To find the pressure that gives Hf4Ta3 (Imm2) a volume per atom of 18.699 Å³ within 0.070 Å³, I ran a series of LDA calculations with VASP. I could run the calculations only at the following settings: 0, 3, 6 and 12 GPa.

The starting point was 12 GPa, where the value came out as 17.867 Å³. It is known that pressure lowers the volume per atom. Because the current value was too low, this pointed to 3 GPa as the next setting, and the run there gave 18.822 Å³. Because the target lies between the results for 3 GPa and 12 GPa, the next setting was 6 GPa, giving 18.478 Å³. The search ended without a match. The target of 18.699 Å³ falls between the results for the neighbouring settings 3 GPa and 6 GPa, but both lie outside the tolerance. I report 3 GPa as the closest, at 18.822 Å³, and linear interpolation places the target near 4.1 GPa.

I list the runs here in the order in which they were performed.

| pressure (GPa) | volume per atom (Å³) |
|---|---|
| 12 | 17.867 |
| 3 | 18.822 |
| 6 | 18.478 |